## Step by step: screening crystals of space group Pmm2 that contain tungsten for their density

The task is to pick, from 13 crystals of space group Pmm2 that contain tungsten, the one whose density is 18.18 g/cm³ within 0.40 g/cm³. We work through the candidates one by one, using SevenNet-l3i5 in SevenNet.

Before starting, it helps to list what we already know: the mean atomic mass of every candidate.

```
candidate    mean atomic mass (u)
W3TeO12                      54.4
HfW2GeO10                    55.6
HfTi2WSi4                    71.3
Ti2NbCo8W                    70.3
TaWCN                        97.7
NbWCN                        75.7
WMoN2                        77.0
TiTaW2Si4                    88.6
W3MoO12                      52.5
PtRuW2                      166.0
VWCN                         65.2
TaWMo2P4                     85.1
TaWMo2As2P2                  96.1
```

Earlier results for crystals of space group Pmm2 that contain tungsten show that those with a higher mean atomic mass mostly have a higher density. We can use this to guide our choice. We start with HfW2GeO10. The calculation gives 7.05 g/cm³. Since the value falls short, we look for a higher mean atomic mass. PtRuW2 has 166.0 u, and its result is 18.00 g/cm³. This lies within the tolerance, so the search ends with this crystal.